# Searching among films with (111) faces for a given density of states near the Fermi level

Calculations with LDA, carried out in Quantum ESPRESSO for one candidate after another, are used to find which of 16 films with (111) faces has a density of states near the Fermi level of 0.30 states/eV per atom within 0.05 states/eV per atom.

Each candidate has a mean nearest-neighbour distance known from earlier calculations. These values appear in the following table.

| candidate | crystal structure | film | mean nearest-neighbour distance (Å) |
|---|---|---|---|
| ZnPt3(111) | Cu3Au type | 8.9 Å | 2.6832 |
| Fe2Au3(111) | – | 12 Å, Fe at the surface | 2.6643 |
| Nb(111) | bcc | 6.6 Å | 2.6376 |
| Au(111) | fcc | 11.7 Å | 2.8534 |
| RhRu2(111) | – | 13 Å, Rh at the surface | 2.6127 |
| Ag3Hg(111) | Cu3Au type | 4.7 Å | 2.8436 |
| In(111) | fcc | 10.7 Å | 3.1852 |
| Ru(111) | – | 13 Å, Ru at the surface | 2.5998 |
| FeNi3(111) | Cu3Au type | 6.0 Å | 2.4091 |
| Al2Ru(111) | antifluorite | 13.3 Å | 2.4487 |
| Al(111) | fcc | 16.2 Å | 2.8162 |
| Cu2Au3(111) | – | 12 Å, Cu at the surface | 2.6313 |
| Au3Pt2(111) | – | 12 Å, Pt at the surface | 2.7990 |
| Ni(111) | fcc | 4.0 Å | 2.3804 |
| PdRu2(111) | – | 13 Å, Pd at the surface | 2.5943 |
| NiRu2(111) | – | 13 Å, Ni at the surface | 2.5345 |

Earlier results for films with (111) faces show that those with a larger mean nearest-neighbour distance mostly have a lower density of states near the Fermi level. This trend guides the choice of candidates.

A first calculation, for Au3Pt2(111), yields a density of states near the Fermi level of 0.51 states/eV per atom. Being too high, the value points to a larger mean nearest-neighbour distance. Accordingly, Ag3Hg(111) (2.8436 Å) is calculated next, giving 0.40 states/eV per atom. This is too high, so a crystal with a larger mean nearest-neighbour distance comes next: Au(111), with 2.8534 Å. It gives 0.30 states/eV per atom. The crystal sought is therefore this one, found within the tolerance of the target after three runs.